### Screening crystals of space group P2_1/c that contain selenium by mean nearest-neighbour distance

Our goal is a mean nearest-neighbour distance of 2.308 Å, within 0.010 Å, among 8 crystals of space group P2_1/c that contain selenium. We compute the mean nearest-neighbour distance of one candidate after another with PBEsol in the unnamed plane-wave code.

The table lists the mean atomic mass of each candidate, which we already know.

```
candidate  mean atomic mass (u)
TaInSe2S2                  86.3
FeAsSe                     69.9
NbVSe4                     76.6
TiSe2                      68.6
IrSnSe                    130.0
Li2SeO4                    22.4
HfSe2                     112.1
ZrSe2                      83.1
```

For crystals of space group P2_1/c that contain selenium, earlier results link a higher mean atomic mass to a larger mean nearest-neighbour distance in most cases. We let this steer the search.

The first candidate is Li2SeO4. It gives 1.731 Å.

That is too low, so we turn to a crystal with a higher mean atomic mass: TaInSe2S2, with 86.3 u. It gives 2.484 Å.

The last two results, on a straight line, place the target at a mean atomic mass near 71.4 u. FeAsSe lies closest with 69.9 u and gives 2.311 Å.

This is the crystal we are looking for, so the search stops here.